Target work function among films that contain titanium

A crystal with a work function of 4.31 eV, within 0.05 eV, is sought among 12 films that contain titanium. One candidate at a time is calculated with PBEsol in GPAW.

The mean nearest-neighbour distance of each candidate is known from earlier calculations. The values are listed below.

```
candidate,crystal structure,film,mean nearest-neighbour distance (Å)
TiRuGe(001),–,"12 Å, Ti at the surface",2.5841
TiTaSi4(110),C2/m,3.4 Å,2.4385
YTi2S4I(101),P4/mmm,4.1 Å,2.3958
TiSi2(100),Fddd,4.8 Å,2.4537
ZrTi2Si6(100),–,"7 Å, Zr at the surface",2.4928
TiMo(010),Cmmm,6.9 Å,2.6435
TiNbGe4(110),F222,6.5 Å,2.5281
Ti2CN(010),Cmmm,10.6 Å,2.0623
ZrTiSi4(110),F222,8.5 Å,2.5391
TiCrSe2(11-20),P-3m1,3.6 Å,2.4839
HfTi2(11-20),P-6m2,11.6 Å,2.7330
HfTiN2(110),P4/mmm,10.9 Å,2.1388
```

The choice of candidates is guided by earlier results for films that contain titanium. In these, the work function is mostly larger when the mean nearest-neighbour distance is larger.

The search starts with TiNbGe4(110), which gives 4.44 eV. The value lies above the target. The next choice is TiCrSe2(11-20), with a smaller mean nearest-neighbour distance of 2.4839 Å. It gives 4.33 eV. This crystal meets the target within the tolerance. The search is complete.